# The minimum optical phonon frequency of crystals that contain aluminium: a search for a wanted value

Which of these 11 crystals that contain aluminium has a minimum optical phonon frequency of 37 cm⁻¹, within 3 cm⁻¹? To find out, we calculate the minimum optical phonon frequency candidate by candidate, with PET-OMat-S in UPET. For reference, we list the bulk modulus of each candidate. These values come from earlier calculations.

| candidate | bulk modulus (GPa) |
|---|---|
| Al4CuIr5 (P4/mmm) | 223 |
| Al3BiSbAs (P3m1) | 49 |
| MnAl4HgSe8 (F-43m) | 64 |
| Mn6AlAgC2 (P4/mmm) | 140 |
| AlGaNi2Cu2Ru2 (P4mm) | 179 |
| Al5Cu4Ag (Cm) | 102 |
| ScTiAl2O6 (P-3m1) | 195 |
| NbAl2Co (P4/mmm) | 156 |
| Y2AlGaNi8 (Cmmm) | 140 |
| MnAl2FeSn2 (P-4m2) | 78 |
| Ti3TaAl8 (Imm2) | 111 |

For crystals that contain aluminium, earlier results suggest a simple trend: the bulk modulus and the minimum optical phonon frequency tend to rise together, so a higher bulk modulus mostly means a higher minimum optical phonon frequency. We let this trend guide the search. Our starting candidate is Al4CuIr5. Its minimum optical phonon frequency turns out to be 61 cm⁻¹. We are above the target, and a crystal with a lower bulk modulus comes next: AlGaNi2Cu2Ru2, at 179 GPa. Its result is 88 cm⁻¹. With AlGaNi2Cu2Ru2, the value moved away from the target rather than towards it. The bulk modulus alone does not settle the question, so the search continues. Since the value is too high, the next candidate should have a lower bulk modulus. We take MnAl2FeSn2, with 78 GPa, which gives 91 cm⁻¹. Against our rule of thumb, MnAl2FeSn2 takes us away from the target. Other factors besides the bulk modulus must matter, and we proceed with the search. We are above the target, and a crystal with a lower bulk modulus comes next: Al3BiSbAs, at 49 GPa. Its result is 39 cm⁻¹. That matches the target of 37 cm⁻¹, so this is the crystal we wanted, and the search is complete after four runs.